## Matching a desired ionisation energy within a set of films with (11-20) faces

We look for a crystal among 9 films with (11-20) faces whose ionisation energy is 5.14 eV, to within 0.03 eV. Each candidate is calculated in turn with PBE+D3, using GPAW. The geometries were taken from an earlier relaxation with PBE. The table below gives the band gap of the candidates, as obtained in earlier calculations.

```
candidate         crystal structure                    film  band gap (eV)
ZnCdTe2(11-20)                 P3m1                   6.7 Å            1.9
CdHgTeSe(11-20)                 R3m                   6.8 Å            1.1
Ga2SbP(11-20)                     –  8 Å, Sb at the surface            1.3
LiCuCl2(11-20)                 P3m1                   5.8 Å            2.5
GaInAsP(11-20)                 P3m1                   8.3 Å            1.4
AlInSbP(11-20)                 P3m1                   6.4 Å            0.4
Al2SbAs(11-20)                  R3m                   8.5 Å            1.0
Sr2IBrCl2(11-20)                R3m                   7.2 Å            3.7
CuAgCl2(11-20)                 P3m1                   7.9 Å            1.4
```

For films with (11-20) faces, previous results indicate that the ionisation energy is mostly higher where the band gap is larger. This trend is used to choose candidates. The first candidate is Sr2IBrCl2(11-20), and its ionisation energy comes out as 5.78 eV. To bring the value down, we go to a smaller band gap. The candidate GaInAsP(11-20), at 1.4 eV, gives 5.28 eV. From a linear estimate through the last two results, the target lies near a band gap of 0.8 eV. The closest remaining candidate is Al2SbAs(11-20), at 1.0 eV, which gives 4.91 eV. Following a straight line through the last two results, the target should lie near a band gap of 1.2 eV. The closest remaining candidate, CdHgTeSe(11-20) at 1.1 eV, gives 5.22 eV. The search ends here without a match. Based on the results so far and the rule that guided the search, the wanted crystal should have a band gap between 1.0 eV and 1.1 eV, but none of the untried candidates falls in that range. The closest result came from CdHgTeSe(11-20), at 5.22 eV.